### ZnO (zinc blende): finding the pressure that gives the wanted band gap

The task: find the pressure at which ZnO (zinc blende) has a band gap of 0.533 eV, within 0.006 eV. We use PBEsol in PySCF 2.15.1 for each run. Pick from 0, 5, 10 and 15 GPa. Those are the only settings we can run.

First run: at 0 GPa, we get 0.487 eV. Since the first setting was at the end of the list and gave a value that is too low, the remaining settings all lie on one side. We take 5 GPa. The result is 0.530 eV. The search ends here, after two runs, since this result meets the target within the tolerance.